## Finding a target band gap among crystals that contain scandium

Which of these 12 crystals that contain scandium reaches a band gap of 1.1 eV within 0.1 eV? Running them in turn with PBEsol in GPAW. Geometry came from an earlier relaxation with PBE, not with the method used here.

Known mean atomic mass for each candidate:

| candidate | structure | mean atomic mass (u) |
|---|---|---|
| Lu2ScGa9 | P-3m1 | 85.2 |
| LuScTa2O8 | P2 | 59.2 |
| ScPb2BiO6 | Amm2 | 76.4 |
| Sc2TiGeO7 | Cmc2_1 | 29.3 |
| ScGa3O6 | Cm | 35.0 |
| ScGeSbTe4 | Cmme | 107.1 |
| Sc2GaInSe6 | R3 | 74.8 |
| Sc3Al | P6_3/mmc | 40.5 |
| YScAl2N4 | Pmm2 | 30.5 |
| ScAlO3 | Cm | 24.0 |
| ScAlGaInSe6 | Cm | 73.0 |
| ScGaBi2O6 | R3 | 62.9 |

Among crystals that contain scandium, earlier results link a higher mean atomic mass to a smaller band gap in most cases. The choice follows this.

Started with ScGeSbTe4. Got 0.0 eV.

This is below the target, so a crystal with a lower mean atomic mass is next: Lu2ScGa9, with 85.2 u. It gives 0.0 eV.

Too low a result points to a lower mean atomic mass, and ScGaBi2O6, at 62.9 u, is calculated next, yielding 2.9 eV.

Linear estimate for mean atomic mass: 76.7 u. ScPb2BiO6 is closest among those left, with 76.4 u. Value 0.0 eV.

Linear estimate: mean atomic mass near 71.3 u. Nearest remaining candidate is ScAlGaInSe6, at 73.0 u. Got 0.5 eV.

End of search. Going by the results and the rule used, the mean atomic mass we want is between 62.9 u and 73.0 u. No candidate left to try is in that window. Nearest so far: ScAlGaInSe6 (0.5 eV).